Calculations with PET-MAD-S 1.6+D3(BJ) in UPET 0.3.1 are used to find the biaxial strain in the (100) plane that brings the strain normal to the plane of RuO4 (C2/c) to -0.68 % within 0.10 %. Only the following settings can be evaluated: -1.5, -0.75, +0.75 and +1.5 %.

The search begins at +1.5 %, which gives -1.35 %. With the result too low, the next setting is chosen on the side indicated by physics: a crystal that is stretched in a plane usually gets thinner across it. The run at -0.75 % returns 0.67 %. A straight line through the last two runs reaches the target at about +0.75 %. The nearest available setting is +0.75 %, which gives -0.66 %. This meets the tolerance, and the search is complete after three runs.